We look for a crystal with an entropy at 298 K of 16.29 J/(K·mol of atoms), within 1.00 J/(K·mol of atoms), among 14 crystals of space group P4/mmm. Candidates are calculated one at a time with PET-OMAD-S, using UPET.

The following table gives the mean nearest-neighbour distance of the candidates, based on earlier calculations.

| candidate | mean nearest-neighbour distance (Å) |
|---|---|
| WMo3 | 2.715 |
| Li4SeS | 2.491 |
| GaAlN2 | 2.070 |
| HfTa3C4 | 2.220 |
| SrCa | 4.015 |
| TiTaC2 | 2.180 |
| TaRh | 2.766 |
| K4SeS | 3.216 |
| Sr2TeSe | 3.210 |
| Hg2Pt | 2.775 |
| Na4SeS | 2.859 |
| NbRh | 2.770 |
| ZrTaCN | 2.241 |
| K2HF | 2.700 |

For crystals of space group P4/mmm, earlier results indicate that the entropy at 298 K is mostly higher where the mean nearest-neighbour distance is larger. The choice of candidates follows this trend.

The search begins with Sr2TeSe. Its entropy at 298 K is 44.25 J/(K·mol of atoms). Since the value is too high, the next choice is GaAlN2, with a smaller mean nearest-neighbour distance of 2.070 Å. The result is 15.01 J/(K·mol of atoms). A linear estimate from the last two results places the target near a mean nearest-neighbour distance of 2.120 Å. The closest remaining candidate is TiTaC2 (2.180 Å), which gives 16.61 J/(K·mol of atoms). This is the crystal the search was looking for.